Calculations with SG4 in VASP 6.6.1 tell us at which strain along [001] under uniaxial stress the mean nearest-neighbour distance of Al2In3AsP2N2 (Pm) equals 2.193 Å within 0.001 Å. Only the settings 0, +1, +2 and +3 % are available for a run, and the search stays within them.

At 0 %, the first calculation yields 2.184 Å. The current result is too low. Since stretching a crystal usually moves its atoms apart, the next run moves to +1 %, which gives 2.187 Å. Drawing a straight line through the last two results, we expect the target at about +3.0 %. The closest setting we can use is +3 %, which yields 2.193 Å. That is close enough to the target of 2.193 Å, and the search ends here.